# Setting the minimum direct gap of Si2GeSnO8 (Pmmm) by adjusting the strain along [010] under uniaxial stress

This page records a search for the strain along [010] under uniaxial stress at which the minimum direct gap of Si2GeSnO8 (Pmmm) comes to 4.10 eV, with a tolerance of 0.01 eV. All runs use HSE06@PBE in GPAW. The geometries used here come from an earlier relaxation with PBEsol. We can run calculations at 0, +0.8, +1.6 and +2.4 % and at no other settings.

At 0 %, the first value obtained is 4.26 eV. The first run used the setting at one end of the range, and its value came out too high. That leaves only the settings on one side, so +1.6 % is tried next. It gives 4.15 eV.

From a straight line through the last two runs, the target should lie near +2.33 %. A run at +2.4 %, the nearest setting on offer, gives 4.10 eV. This meets the target of 4.10 eV within the tolerance, so no further runs are needed.

For reference, all runs are set out here in chronological order.

```
strain (%),minimum direct gap (eV)
0,4.26
1.6,4.15
2.4,4.10
```